This search varies the biaxial strain in the (110) plane for Al2BAs3 (I-4m2). The target lattice thermal conductivity at 300 K is 37.23 W/(m K), within 0.10 W/(m K). Each run is a calculation with PBEsol in GPAW. The available settings are -1.5, -1, -0.5 and 0 %. No other setting can be run.

Run 1 is at 0 %. It gives 40.19 W/(m K). The value from the first run is too high. That run used an extreme setting, so only one direction is left. We take -1 % next. The result is 37.88 W/(m K). A linear estimate from the last two runs gives about -1.28 %. The run is made at -1.5 %, the nearest setting. Result: 37.20 W/(m K). This lies within the tolerance. The search is complete after three runs.